At which biaxial strain in the (001) plane does the density of NbW3C2N2 (Pmm2) reach 13.776 g/cm³, within 0.040 g/cm³? Calculations with PBEsol in VASP answer this. The possible settings are -2, -1, 0, +1 and +2 %, and no others.

At 0 %, the starting value is 13.969 g/cm³. +1 % is run next, because the value is too high and stretching a crystal usually lowers its density. It gives 13.767 g/cm³. The result is within tolerance, which ends the search after two runs.